At which share of Zn replaced by Hg does the transverse speed of sound of ZnTe (zinc blende) come to 2.1 km/s, within a tolerance of 0.1 km/s? To answer this, a series of PBEsol calculations was run in VASP. Calculations are available only at 0, 25, 50, 75 and 100 %, so the answer can be given only in terms of these settings.

A first calculation at 25 % gives a value of 1.8 km/s.

The value lies below the target, but one run alone cannot show which way to go, and a second run at 0 % therefore follows. It gives 2.1 km/s. This lies within the tolerance of the target, and the search therefore ends here.